This search goes through 15 films with (100) faces that contain antimony, one at a time, until one shows a work function of 4.19 eV within 0.09 eV. Method: PBE in VASP 6.6.1. Each candidate and its mean nearest-neighbour distance, computed earlier:

```json
[
  {"candidate": "Al2Ga3Sb2As3(100)", "crystal structure": "I-4m2", "film": "6.3 Å", "mean nearest-neighbour distance (Å)": 2.5299},
  {"candidate": "LaAlNiSb(100)", "crystal structure": "Pmn2_1", "film": "6.3 Å", "mean nearest-neighbour distance (Å)": 2.6561},
  {"candidate": "LaPd2Sb2(100)", "crystal structure": "P4/nmm", "film": "7.1 Å", "mean nearest-neighbour distance (Å)": 2.7769},
  {"candidate": "InB2Sb3(100)", "crystal structure": "Imm2", "film": "5.9 Å", "mean nearest-neighbour distance (Å)": 2.3834},
  {"candidate": "SrCu2Sb2(100)", "crystal structure": "P4/nmm", "film": "4.6 Å", "mean nearest-neighbour distance (Å)": 2.7010},
  {"candidate": "AlSb(100)", "crystal structure": "I-4m2", "film": "10.9 Å", "mean nearest-neighbour distance (Å)": 2.8857},
  {"candidate": "LaCuSb2(100)", "crystal structure": "P4/nmm", "film": "8.8 Å", "mean nearest-neighbour distance (Å)": 2.8014},
  {"candidate": "In5Bi3Sb2(100)", "crystal structure": "–", "film": "12 Å, Sb at the surface", "mean nearest-neighbour distance (Å)": 3.0473},
  {"candidate": "La4BiSb(100)", "crystal structure": "I4mm", "film": "4.7 Å", "mean nearest-neighbour distance (Å)": 3.2469},
  {"candidate": "RuSb2(100)", "crystal structure": "Pnnm", "film": "12.0 Å", "mean nearest-neighbour distance (Å)": 2.6033},
  {"candidate": "BaCuSbF(100)", "crystal structure": "P4/nmm", "film": "6.8 Å", "mean nearest-neighbour distance (Å)": 2.5596},
  {"candidate": "Ni2Sb3P(100)", "crystal structure": "–", "film": "10 Å, P at the surface", "mean nearest-neighbour distance (Å)": 2.3901},
  {"candidate": "La2Sb(100)", "crystal structure": "I4/mmm", "film": "7.0 Å", "mean nearest-neighbour distance (Å)": 3.3063},
  {"candidate": "BiSbTe3(100)", "crystal structure": "Immm", "film": "9.1 Å", "mean nearest-neighbour distance (Å)": 2.9106},
  {"candidate": "CoSbO4(100)", "crystal structure": "I-4m2", "film": "5.9 Å", "mean nearest-neighbour distance (Å)": 1.8999}
]
```

Among films with (100) faces that contain antimony, a larger mean nearest-neighbour distance has mostly gone with a smaller work function in earlier results, so that guides which candidate to try.

The first candidate is CoSbO4(100). Its work function comes out as 5.60 eV. Since the value is too high, Al2Ga3Sb2As3(100) is tried next for its larger mean nearest-neighbour distance of 2.5299 Å. It gives 4.82 eV. Following a straight line through the last two results, a mean nearest-neighbour distance of about 3.0387 Å should fit. In5Bi3Sb2(100), with 3.0473 Å, is the nearest remaining and gives 4.24 eV. The search ends here, with this crystal as the answer.